**Looking for the share of Te replaced by S that gives ZnCd2Te3 (C2) the wanted transverse speed of sound**

This search looks for the share of Te replaced by S that brings the transverse speed of sound of ZnCd2Te3 (C2) to 1.73 km/s (tolerance 0.02 km/s). Calculations use PET-MAD-S 1.6+D3(BJ) in UPET. The available settings are limited to 0, 16.7, 50 and 83.3 %, and the answer must be sought among these.

The first run, at 83.3 %, gives 1.98 km/s.

Since the first run already used an extreme setting and its value was too high, the search can only move one way. 16.7 % is next and gives 1.72 km/s.

That is within the tolerance, so the search stops here after two runs.